Candidates: 14 crystals that contain chlorine. The mean nearest-neighbour distance of each is calculated in turn with MACE-MPA-0+D3(BJ) in MACE until one reaches 2.77 Å within 0.05 Å. Known mean atomic mass for all candidates:

```
candidate    structure  mean atomic mass (u)
Cs2Pb2BrCl5     I4/mmm                 93.74
P2H2C9S2Cl2        P-1                 18.06
Mg2BrCl3            Pm                 39.14
HfCdCl6             R3                 62.95
TeH5C9ClO          P-1                 17.19
CsClO4           F-43m                 38.73
Ba2Zr6BCl17       I4/m                 55.21
CuAgCl2         P4/mmm                 60.58
LiBiCl4           C2/m                 59.62
CaBrCl        P2_12_12                 51.81
Bi2IClO2        Pmn2_1                102.05
Li3AgCl4         Pm-3m                 33.81
AsCl3              R-3                 45.32
Cs2InAgCl6       Fm-3m                 70.12
```

Earlier results for crystals that contain chlorine show that a higher mean atomic mass mostly goes with a larger mean nearest-neighbour distance. This guides the choice among crystals that contain chlorine.

The search starts with HfCdCl6, which gives 2.48 Å. The last value is too low. Moving to a higher mean atomic mass, the next candidate is Cs2InAgCl6, with 70.12 u. It gives 2.80 Å. The target of 2.77 Å is met by this crystal, and the search stops here.